### Search for the pressure that gives Al3Cu2Pt (Fmm2) a target mean nearest-neighbour distance

The question is at which pressure the mean nearest-neighbour distance of Al3Cu2Pt (Fmm2) reaches 2.421 Å, within 0.001 Å. Calculations with r2SCAN in VASP 6.6.1 answer it. Calculations can be performed at 0, 1.5, 3 and 4.5 GPa and at no other setting.

The first setting is 0 GPa. It yields 2.441 Å.

The current value is too high. It is known that pressure usually brings the atoms closer together. The next setting is chosen on that basis. The run uses 3 GPa. It gives 2.427 Å.

The last two results define a straight line. It meets the target near 4.3 GPa. The next run is at 4.5 GPa, the nearest available setting, and gives 2.421 Å.

This matches the target of 2.421 Å closely enough. The search ends.